Which strain along [110] under uniaxial stress gives SrHfO3 (I4/mcm) a mean nearest-neighbour distance of 2.160 Å, within 0.001 Å? We find out by calculation with SCAN+rVV10 in VASP 6.6.1. Only the settings -1.5, -0.75, 0, +0.75 and +1.5 % are open to us.

The search starts at 0 %, which gives 2.169 Å. So far the value is too high. We know that stretching a crystal usually moves its atoms apart. The search therefore moves to −0.75 %. The result is 2.164 Å. Fitting a straight line to the last two runs gives about −1.35 %. So the next run is at −1.5 %. It gives 2.159 Å. This meets the target within the tolerance. The search took three runs.